We look for a crystal with a volume per atom of 15.8 Å³, allowing 0.7 Å³. There are 12 candidates, all crystals of the CsCl type. The calculations use LDA in VASP, one candidate at a time.

The candidates and their known mean atomic mass are listed here.

\begin{tabular}{lr}
\hline
candidate & mean atomic mass (u) \\
\hline
LaIn & 127 \\
IrTc & 145 \\
CdAu & 155 \\
PbTe & 167 \\
InRh & 109 \\
TiPd & 77 \\
CaSe & 60 \\
LiF & 13 \\
ZnAg & 87 \\
TiFe & 52 \\
RbCl & 60 \\
HfGe & 126 \\
\hline
\end{tabular}

Earlier results for crystals of the CsCl type show that a higher mean atomic mass mostly goes with a larger volume per atom. We use this to choose. Start with TiFe. The result is 12.0 Å³. The value is too low. A higher mean atomic mass should help, so we try TiPd (77 u). It gives 15.0 Å³. The last two results give a straight line. The target lies at a mean atomic mass of about 84 u. Of the candidates left, ZnAg is closest (87 u). It gives 14.6 Å³. ZnAg went the wrong way, against the rule of thumb. The mean atomic mass alone does not decide the result. We continue. Being below the target, this calls for a candidate with a higher mean atomic mass. InRh, at 109 u, gives 15.8 Å³. So this is the crystal we wanted. It meets 15.8 Å³.